Goal: find the pressure at which GeSn2Pb3 (P3m1) has a mean nearest-neighbour distance of 2.80 Å, within 0.01 Å. We use PET-OMat-S calculations in UPET. Values are available at 0, 2, 4 and 6 GPa. Other settings have no entries.

First run: at 0 GPa, 2.85 Å. Because pressure usually brings the atoms closer together, a value that is too high calls for a move to 4 GPa. The run with 4 GPa gives 2.76 Å. By a straight line through the last two points, the target lies at about 2.2 GPa. Nearest setting: 2 GPa. Result: 2.80 Å. That is within the tolerance. In total the search took three runs.